This section looks at the volume per atom of Ni3PtSiGe3 (Pm). We look for the biaxial strain in the (001) plane where it equals 14.155 Å³, within 0.020 Å³. All runs use PBE in SIESTA. The runs are limited to -1.6, -0.8, 0, +0.8 and +1.6 %.

The first run is at 0 %. It gives 14.312 Å³. It is known that stretching a crystal usually gives it more volume. The current value is too high, so the next setting was -1.6 %. This run gave 14.085 Å³. Fitting a straight line to the last two runs, we expect the target at about -1.11 %. We run at -0.8 %, as close as we can get. The result is 14.200 Å³. The settings -1.6 % and -0.8 % are neighbours. The target of 14.155 Å³ lies between their results. Neither result is within the tolerance. The closest one is -0.8 %, with 14.200 Å³. A straight line between the two results reaches the target at about -1.11 %.

Table of all runs, in the order they were carried out:

| strain (%) | volume per atom (Å³) |
|---|---|
| 0 | 14.312 |
| -1.6 | 14.085 |
| -0.8 | 14.200 |